Calculations with r2SCAN+D3(BJ) in VASP were used to find the biaxial strain in the (100) plane at which TaW3Se3S5 (Cm) has a volume per atom of 19.6 Å³, within 0.1 Å³. Only -2, -1, 0, +1 and +2 % are available as settings for these runs.

First, a run at 0 % was made, giving 19.3 Å³. The run so far gave a value that is too low, and stretching a crystal usually gives it more volume. This points towards +2 %, which was run next and gave 19.9 Å³. From a straight line through the last two runs, the target is expected at about +1.0 %. The closest available setting is +1 %, and it gave 19.6 Å³. This agrees with the target of 19.6 Å³ within the tolerance. In total, three runs were made.

The runs referred to above are summarised in the following table, in the order in which they were performed.

```
strain (%),volume per atom (Å³)
0,19.3
2,19.9
1,19.6
```